This search looks for the thickness of a film with (110) faces that gives HgSe (zinc blende) an electron affinity of 5.131 eV, within 0.050 eV. All runs use PBEsol in VASP. Runs can only be done at the following settings: 4.3, 8.7, 13 and 17.4 Å.

The first result, at 8.7 Å, is 4.753 eV. The value is too low, but one run does not show the direction. We try 13 Å next and get 5.024 eV. Right direction, but still short of the target. We continue to 17.4 Å and get 5.163 eV. This is close enough to the target of 5.131 eV, which ends the search after three runs.